### Setting pressure to reach a given volume per atom in HfTa2SiC2 (P-3m1)

Target: volume per atom of HfTa2SiC2 (P-3m1) at 13.599 Å³ ± 0.030 Å³. Variable: pressure. Method MACE-MPA-0, program MACE. Runs are available only at 0, 2.5, 5 and 10 GPa.

The first calculation, at 10 GPa, gives 12.963 Å³. The result is too low, and pressure lowers the volume per atom. That points to 5 GPa, which was run next and gives 13.263 Å³. Estimate by straight line: −0.6 GPa. Next run at 0 GPa: 13.600 Å³. This is within the tolerance around the target of 13.599 Å³, so the search ends here after three runs.